Setting biaxial strain in the (001) plane to reach a given band gap in KLaZr2O6 (I-42m)

Task: find the biaxial strain in the (001) plane at which the band gap of KLaZr2O6 (I-42m) reaches 3.411 eV, within 0.020 eV. Calculations with PBEsol in SIESTA. Geometry from a prior relaxation with r2SCAN. Runs are available only at -2.4, -1.2, 0, +1.2 and +2.4 %.

Run 1, at 0 %: 3.550 eV. Too high. One run does not show the direction, so a second run at −2.4 %: 3.748 eV.

A line through the last two results gives about +1.7 %. Nearest setting is +1.2 %, result 3.418 eV. The result is close enough to 3.411 eV. Search ends.

Table of runs, in the sequence in which they were carried out:

<table>
<tr><th>strain (%)</th><th>band gap (eV)</th></tr>
<tr><td>0</td><td>3.550</td></tr>
<tr><td>−2.4</td><td>3.748</td></tr>
<tr><td>1.2</td><td>3.418</td></tr>
</table>